## Which of the crystals that contain selenium has the wanted Young's modulus

There are 10 crystals that contain selenium to choose from. We want one with a Young's modulus of 23.75 GPa, give or take 1.00 GPa. We calculate one candidate at a time with PET-MAD-S 1.6+D3(BJ) in UPET 0.3.1.

For each candidate, the formation energy is already known from earlier calculations. The table shows these values.

```
candidate    structure  formation energy (eV/atom)
In6TeSe2S3          Cm                      −0.661
Li2AgPSe4        I-42m                      −0.655
Zn2GeSe2S2        Fmm2                      −0.711
Ga2In2TeSe3         Pm                      −0.592
TiSn3Se2S6          Cm                      −0.781
SbAsSeSI2         P2_1                      −0.424
Ga2TeSe            R3m                      −0.536
Hf4TiSe10         C2/m                      −1.495
ZrHf3Se8           P-1                      −1.555
TiSn2Se2S4        P3m1                      −0.834
```

Among crystals that contain selenium, a higher formation energy mostly goes with a lower Young's modulus. This is known from earlier results. It guided my choice.

First we calculate ZrHf3Se8. It gives 54.77 GPa.

The value is too high, so the next crystal needs a higher formation energy. We try TiSn3Se2S6 (−0.781 eV/atom) and get 69.90 GPa.

TiSn3Se2S6 did not behave as expected. Its result is further from the target. This shows that formation energy is not the only factor. We keep searching. Since the result is too high, we look for a higher formation energy. Ga2TeSe has −0.536 eV/atom. Its result is 45.55 GPa.

The result is above the target. The next candidate should have a higher formation energy. We choose SbAsSeSI2, at −0.424 eV/atom. It gives 23.07 GPa.

This is within the tolerance of the target. So this is the crystal we were looking for.